To find a Debye temperature of 429 K, within 10 K, among 14 crystals that contain sulfur, we evaluate the candidates one at a time with rev-vdW-DF2 in VASP.

The table below lists the mean atomic mass of each candidate, which is already known.

```
candidate        mean atomic mass (u)
GeSnTeS (R3m)                   87.75
Sr2MgS3 (P-3m1)                 49.29
AgAuS2 (C2/m)                   92.24
MgPb2S3 (P-3m1)                 89.15
Ga2SeS (Cm)                     62.62
ZnS (P6_222)                    48.72
PbS (rock salt)                119.63
Ge2SeS (R-3m)                   64.07
PbS (NiAs type)                119.63
TiS2 (Pa-3)                     37.33
RuS2 (Pa-3)                     55.06
SnS (rock salt)                 75.38
HgPbS2 (R3m)                   117.98
SnS (Pnma)                      75.38
```

Among crystals that contain sulfur, a higher mean atomic mass mostly goes with a lower Debye temperature, as earlier results show. The search uses this to pick candidates. First in line is GeSnTeS, with a calculated Debye temperature of 234 K. The value lies below the target, and ZnS, with a lower mean atomic mass of 48.72 u, comes next. The calculation yields 376 K. That is too low, so the next candidate has a lower mean atomic mass: TiS2, at 37.33 u. It gives 426 K. With 426 K, TiS2 meets the target after three runs.